We set out to find which of 12 films with (110) faces has an ionisation energy of 5.53 eV, within 0.10 eV, calculating the ionisation energy with PBE in VASP for one candidate at a time. Structural relaxation had already been carried out with PBEsol before these values were calculated.

The band gap of each candidate is known from earlier calculations and is listed in the table below.

| candidate | crystal structure | film | band gap (eV) |
|---|---|---|---|
| HgTe(110) | zinc blende | 4.6 Å | 1.3 |
| GaCuSe2(110) | I-42d | 4.0 Å | 1.9 |
| Mg2CdO3(110) | I4/mmm | 6.7 Å | 1.5 |
| ScPO4(110) | I4_1/amd | 7.0 Å | 4.2 |
| BaSrTe2(110) | – | 9 Å, Ba at the surface | 1.5 |
| PbS(110) | rock salt | 8.3 Å | 1.3 |
| AlN(110) | zinc blende | 6.2 Å | 2.5 |
| BeO(110) | P4_2/mnm | 14.7 Å | 5.5 |
| SiO2(110) | C222_1 | 8.7 Å | 5.2 |
| K2AgF3(110) | – | 11 Å, Ag at the surface | 2.0 |
| Al3Sb2P(110) | Cmc2_1 | 12.5 Å | 1.2 |
| CdS(110) | zinc blende | 12.4 Å | 1.6 |

Within films with (110) faces, earlier results show the band gap and the ionisation energy rising together for the most part, with a larger band gap mostly meaning a higher ionisation energy, and this informed the order of the search. For PbS(110), the first candidate, the ionisation energy turned out to be 4.55 eV. That was lower than wanted, so the search continued with AlN(110), which has a larger band gap at 2.5 eV. Its result was 5.74 eV. A linear estimate from the latest two points places the target at a band gap of about 2.3 eV, and K2AgF3(110), whose band gap of 2.0 eV is closest among those left, gave 6.30 eV. The result for K2AgF3(110) moved away from the target, contrary to the rule of thumb, so the band gap is evidently not all that counts. We continued the search from there. With the value above the target, we moved to BaSrTe2(110), whose band gap of 1.5 eV is smaller, and found 3.90 eV. Following a straight line through the previous two results, we looked for a band gap near 1.8 eV. The best match left was GaCuSe2(110), with 1.9 eV, and it gave 5.55 eV. This is the crystal that was sought, so the search ended here after five runs.